## Finding the pressure that gives B2PN (P-6m2) a set density

The aim is to find the pressure that gives B2PN (P-6m2) a density of 2.589 g/cm³, to within 0.020 g/cm³. We run calculations with PBE+D3(BJ) in ABINIT 10.8.3 to find it. Only the following settings are possible for the runs: 0, 1.5, 3, 4.5 and 6 GPa.

The first run is at 3 GPa. It gives 2.464 g/cm³.

The result was too low, so the setting had to change. From physics, pressure raises the density. This points to 6 GPa, which gave 2.586 g/cm³. This is within the tolerance, and the search is finished.